The question is which biaxial strain in the (0001) plane gives TaMo3S8 (P-6m2) a volume per atom of 18.1 Å³, to within 0.1 Å³. I answered it with PBE+D3(BJ) calculations in VASP 6.6.1. Runs are only available at 0, +1.5, +3 and +4.5 %.

First run at 0 %, result 17.6 Å³.

The value is too low, and since stretching a crystal usually gives it more volume, the next run uses +1.5 %. It gives 18.1 Å³.

That meets the target of 18.1 Å³ within the tolerance, so no further runs are needed.